Screening crystals of space group Pmmm for a target formation energy

In this example we search 10 crystals of space group Pmmm for one with a formation energy of -2.834 eV/atom, within 0.060 eV/atom. Each candidate's formation energy is calculated in turn with PBEsol in Quantum ESPRESSO. From earlier calculations we already know the mean nearest-neighbour distance of each candidate:

```
candidate   mean nearest-neighbour distance (Å)
RbPbI2Br                                 3.2636
Ta3WC4                                   2.2016
HfTi2CrN4                                2.0844
Ti2TaVSi4                                2.5360
TiCoCuPt                                 2.5535
Hf4AlGa3                                 2.9035
TiTaCu2                                  2.6676
HfTi2WO8                                 1.9770
Hf3TiN4                                  2.2011
Sc2ZrAs2S2                               2.5901
```

For crystals of space group Pmmm, earlier results suggest that the formation energy is mostly higher where the mean nearest-neighbour distance is larger. This is our guide in choosing the next candidate. First, Ti2TaVSi4: the calculation gives -0.471 eV/atom. Too high. Following the rule of thumb, we move to a smaller mean nearest-neighbour distance and try HfTi2WO8 (1.9770 Å), which gives -2.862 eV/atom. That falls within the tolerance, so the search among the crystals is complete.